## Finding the biaxial strain in its plane at which NbMoS4 (single layer) reaches the wanted work function

You want to know what biaxial strain in its plane brings the work function of NbMoS4 (single layer) to 6.203 eV, give or take 0.004 eV. I find out with r2SCAN in GPAW. Keep in mind that the setup allows 0, +1, +2 and +4 % and nothing else.

At +1 %, the first run comes out at 6.224 eV. The value lies above the target. To find the direction, I add a run at +2 %, which gives 6.245 eV. A straight line through the last two results points to about 0.0 %. I run 0 %, the closest setting available, and it gives 6.204 eV. This lies within the tolerance, so I stop the search.